The strain normal to the plane of TiO2 (Pbca) is to be brought to -1.4 %, within 0.1 %, by a suitable choice of biaxial strain in the (001) plane. The calculations use r2SCAN in VASP 6.6.1. The choice is limited to -1.5, -0.75, +0.75 and +1.5 %, since these are the only settings at which runs can be made.

At +0.75 %, the first run yields -0.7 %.

It is known that a crystal that is stretched in a plane usually gets thinner across it. As the value obtained so far is too high, the search moves to +1.5 %, and the result there is -1.4 %. The target of -1.4 % is met at +1.5 %, with a value of -1.4 %, after two runs.